I looked for the strain along [0001] under uniaxial stress at which Si3Ge3N8 (P-6) has a transverse strain of 0.105 %, within 0.020 %. The runs used PBEsol in the unnamed plane-wave code. We can only run it at -1, -0.5, +0.5 and +1 %.

At -1 %, the result was 0.198 %. So far the value is too high. Since a crystal that is stretched in one direction usually shrinks across it, the next setting should be -0.5 %. It gives 0.099 %. So -0.5 % does it, with 0.099 %. In total I needed two runs.